Finding a crystal of the required estimated Vickers hardness among crystals that contain aluminium

Runs with SevenNet-l3i5 in SevenNet 0.13.0 are made on 12 crystals that contain aluminium, one candidate at a time, to find one with an estimated Vickers hardness of 4.95 GPa to within 0.30 GPa. The table below gives the formation energy of every candidate, taken from earlier calculations.

| candidate | formation energy (eV/atom) |
|---|---|
| Al5AsP4 (Imm2) | −0.62 |
| Al3GaPN3 (Pm) | −0.83 |
| AlGa3In2N6 (P31m) | −0.44 |
| AlGa2In5Sb5P3 (Pm) | −0.17 |
| AlGa2As2P (Cm) | −0.43 |
| Al2Ga4PN5 (P1) | −0.59 |
| AlGaIn6N8 (Cm) | −0.18 |
| Al4SbAsP2 (Pmm2) | −0.45 |
| Al5GaN6 (P31m) | −1.30 |
| Al3GaIn2As3N3 (Cm) | −0.26 |
| AlGa4SbAs3P (Cm) | −0.34 |
| AlGa2Sb2As (P3m1) | −0.20 |

Previous results suggest that, for crystals that contain aluminium, the estimated Vickers hardness is mostly lower where the formation energy is higher. Candidates are picked with this in mind.

First up is AlGa2Sb2As, which gives 3.03 GPa.

Too low. Moving to a lower formation energy, we try AlGa2As2P (−0.43 eV/atom), which gives 4.98 GPa.

That is the one. Two runs in all.